**Choosing the pressure that gives NbCrN2 (R-3m) a target mean nearest-neighbour distance**

The task: find the pressure at which NbCrN2 (R-3m) has a mean nearest-neighbour distance of 2.0704 Å, give or take 0.0020 Å. Each trial is a SevenNet-l3i5 calculation run in SevenNet. Keep in mind that results can be obtained for 0, 5, 10, 15 and 20 GPa only, so those are the settings we can check.

At 0 GPa, the first calculation gives 2.0854 Å.

So far the result is too high. Here it helps that pressure usually brings the atoms closer together. Following that, we move to 5 GPa, which gives 2.0716 Å.

This meets the target of 2.0704 Å within the tolerance, which took two runs in all.